### Selecting from crystals that contain indium by band gap on the k-point mesh

Among 10 crystals that contain indium, which reaches a band gap on the k-point mesh of 2.0 eV to within 0.1 eV? Calculations with VASP at the PBE+U level, one crystal at a time, decide it. A gap below 0.1 eV counts as zero.

Each candidate's formation energy, from earlier calculations:

| candidate | structure | formation energy (eV/atom) |
|---|---|---|
| CsInFeF6 | Imma | −2.861 |
| Li5EuIn | Pnma | −0.141 |
| LiMnInF6 | P321 | −2.963 |
| BaInCo4O7 | Cmc2_1 | −1.723 |
| Gd2In3Ru2 | Pnma | −0.283 |
| Sr2VInO5 | Ima2 | −2.631 |
| LiMn4InO10 | Pm | −1.644 |
| GdMn4In8 | I4/mmm | 0.030 |
| Zn4InFeO7 | P6_3/mmc | −1.790 |
| Cr2InSbO8 | C2/c | −1.789 |

Earlier results show that, for crystals that contain indium, the band gap on the k-point mesh is mostly smaller when the formation energy is higher. This guides which candidate comes next. The search begins with Gd2In3Ru2, at 0.0 eV. Below the target, hence Sr2VInO5 next, whose formation energy of −2.631 eV/atom is lower. Result: 0.8 eV. Too low. Next is LiMnInF6, with the lower formation energy of −2.963 eV/atom, giving 2.9 eV. The last two results, joined by a straight line, suggest a formation energy of roughly −2.821 eV/atom. The remaining candidate nearest to it, CsInFeF6 at −2.861 eV/atom, yields 2.0 eV. The result is within tolerance, so this is the crystal sought, and the search ends after four runs.